Control of strain normal to the plane in ZnNi3O4 (R-3m) by biaxial strain in the (0001) plane

The task is to find the biaxial strain in the (0001) plane at which ZnNi3O4 (R-3m) has a strain normal to the plane of 1.3 %, to within 0.1 %. Calculations with rigid-ion Morse, run in LAMMPS, are used for this. For this question, the available settings are -2, -1, +1 and +2 % only.

At +2 %, the starting point, the result is -1.3 %. So far the value is too low. It is known that a crystal that is stretched in a plane usually gets thinner across it. The search therefore moves to -1 %, with the result 0.7 %. A straight line through the last two points puts the target near -1.9 %. We run at -2 %, the nearest available setting, and obtain 1.3 %. The result lies within the tolerance of the target value, and the search stops after three runs.